Tuning of InAuSn (Amm2) toward a target density by means of the share of Sn replaced by Sb

For InAuSn (Amm2), the share of Sn replaced by Sb is sought at which a density of 9.25 g/cm³ is obtained, with a tolerance of 0.01 g/cm³. All runs were carried out with MACE-MPA-0 in MACE. Only the settings 0, 25, 50 and 75 % could be sampled in the runs.

The initial run is performed at 0 % and gives 9.33 g/cm³. With the first run placed at the extreme setting and its value too high, all remaining candidates lay on one side. Of these, 25 % was calculated next and yielded 9.30 g/cm³. A straight line through the last two results reaches the target at about 67 %. The nearest available setting, 75 %, gives 9.19 g/cm³. The straight line through the two latest values crosses the target at roughly 48 %. Accordingly, 50 % is chosen as the nearest available setting, and 9.25 g/cm³ is obtained. This is within the tolerance of the target, 9.25 g/cm³, and the search was ended after four runs.